Selecting one of the crystals of space group Imm2 that contain germanium by its Young's modulus

The search looks among 12 crystals of space group Imm2 that contain germanium for one with a Young's modulus of 130 GPa, to within 8 GPa. Candidates are calculated one after the other with PBEsol in VASP 6.6.1. The candidates and their mean nearest-neighbour distance, as found in earlier calculations, are as follows.

```
candidate,mean nearest-neighbour distance (Å)
SiGe2SnO8,1.8491
Si2Ge3Sn,2.4290
SiGeSn2O8,1.8623
Si4GeSn,2.4205
SiGe2,2.4051
Mg6SiGeSn,2.7684
Si2GeSnO8,1.8069
Si3GeSn2,2.4704
Si5Ge,2.3582
Si7GeSn2,2.4213
HfSiGeSnO8,1.8651
Si9Ge,2.3556
```

Among crystals of space group Imm2 that contain germanium, a larger mean nearest-neighbour distance has mostly gone with a lower Young's modulus in earlier results, and the search uses this as a guide.

The first candidate is SiGeSn2O8, with a Young's modulus of 255 GPa.

Since the value is too high, the search turns to a larger mean nearest-neighbour distance, choosing Si9Ge (2.3556 Å). It gives 149 GPa.

By a linear estimate from the last two results, the target lies near a mean nearest-neighbour distance of 2.4440 Å. The closest remaining candidate is Si2Ge3Sn (2.4290 Å), which gives 116 GPa.

A straight line through the last two results puts the target at a mean nearest-neighbour distance of about 2.3979 Å. Among the crystals left, SiGe2 comes nearest, at 2.4051 Å, and gives 133 GPa.

This is the crystal the search was looking for, found after four runs.